**Finding the right volume per atom among crystals that contain boron**

The aim here is to find, among 15 crystals that contain boron, one with a volume per atom of 22.02 Å³ to within 0.50 Å³. Each candidate is calculated in turn using PBEsol in the unnamed plane-wave code.

Each candidate's mean atomic mass is known in advance, as the following table shows.

| candidate | mean atomic mass (u) |
|---|---|
| FeNi3B4 (Amm2) | 34.4 |
| CrB (Cmcm) | 31.4 |
| InBP2 (P3m1) | 46.9 |
| Sc3B5As8 (Pm) | 49.3 |
| Fe2B (I4/mcm) | 40.8 |
| Ti2InB (P6_3/mmc) | 55.3 |
| FeCoB (Fmmm) | 41.9 |
| Sc2GaB3Sb6 (P3m1) | 76.9 |
| Al2NiB6 (R-3m) | 19.7 |
| BaScAlB2O7 (R3) | 28.6 |
| CeB6 (Pm-3m) | 29.3 |
| MnAl2B6 (R-3m) | 19.3 |
| In2BP3 (P3m1) | 55.6 |
| AlB2AsP2 (P3m1) | 30.9 |
| Sc3AlBN5 (Cm) | 24.3 |

Earlier results for crystals that contain boron show that those with a higher mean atomic mass mostly have a larger volume per atom, which helps guide the choice here. The search opens with MnAl2B6, and its volume per atom is 7.94 Å³. Since the result is below the target, the next candidate should have a higher mean atomic mass. We pick In2BP3 (55.6 u), which gives 20.59 Å³. Too low, so a higher mean atomic mass is called for. The next choice is Sc2GaB3Sb6, at 76.9 u, and it yields 22.29 Å³. That settles it: this is the crystal the search set out to find.